**Lattice parameter c of CaIrO3 (Cmcm) as a function of pressure**

At which pressure does CaIrO3 (Cmcm) attain a lattice parameter c of 7.23 Å, to within 0.01 Å? This was determined from PBE calculations performed with VASP 6.6.1. Calculations are available only at the following settings: 0, 4, 8, 12 and 16 GPa.

An initial calculation at 16 GPa yields 7.21 Å. Because pressure usually shortens the lattice parameters, a value that is too low indicates on which side the target lies. The next run was therefore made at 8 GPa and yielded 7.27 Å.

A straight line through the last two runs reaches the target at about 13.3 GPa. The nearest available setting, 12 GPa, gives 7.24 Å. This lies within the tolerance of the target value, and the search therefore stops here.